**Which strain along [001] under uniaxial stress gives SnO2 (rutile) the uniaxial stress we want**

Using rigid-ion Morse in LAMMPS, we look for the strain along [001] under uniaxial stress at which SnO2 (rutile) reaches a uniaxial stress of −4.8 GPa, allowing 1.0 GPa either way. Runs can only be done at the following settings: -3, -1.5, +1.5 and +3 %.

The first result, at +1.5 %, is 5.1 GPa. Running −1.5 % next gives −5.4 GPa. The choice of side comes from the fact that more stretching needs more tensile stress, and the value before it was too high. This falls inside the tolerance, so the search is finished. An interpolation between the runs puts exactly −4.8 GPa at roughly −1.33 %.